**Screening crystals that contain lead for a given density of states near the Fermi level**

Among 11 crystals that contain lead, one with a density of states near the Fermi level of 0.590 states/eV per atom, within 0.020 states/eV per atom, is sought. Calculations use r2SCAN+rVV10 in VASP, for one candidate at a time. The following table lists the mean nearest-neighbour distance of the candidates. All values come from earlier calculations.

| candidate | structure | mean nearest-neighbour distance (Å) |
|---|---|---|
| GeSn3Pb4 | Cm | 2.7957 |
| NbFePb2O6 | P4/mmm | 2.1161 |
| Si4Ge2PbC3 | Imm2 | 2.0375 |
| NbSnPbC | R3m | 2.3499 |
| Ge3Pb | P-6m2 | 2.5108 |
| SiGe2Pb | P-4m2 | 2.5100 |
| Na2InPb | F-43m | 3.2632 |
| GePb2C2 | R3m | 2.2173 |
| Ge5PbC2 | P3m1 | 2.2048 |
| SnPbTe3 | R3m | 3.0111 |
| PdPb | NiAs type | 2.8000 |

Earlier work on crystals that contain lead shows a trend. A larger mean nearest-neighbour distance mostly comes with a higher density of states near the Fermi level. The next candidate is chosen with this in mind.

The first candidate is PdPb. Its density of states near the Fermi level comes out at 0.501 states/eV per atom. The value falls short of the target. A larger mean nearest-neighbour distance is called for. SnPbTe3 has 3.0111 Å and gives 0.401 states/eV per atom. The result for SnPbTe3 moved away from the target. This goes against the rule of thumb. So the mean nearest-neighbour distance is not all that counts. The search goes on. Since the result is too low, Na2InPb comes next. Its mean nearest-neighbour distance of 3.2632 Å is larger. The calculation gives 0.593 states/eV per atom. This is the crystal that was sought.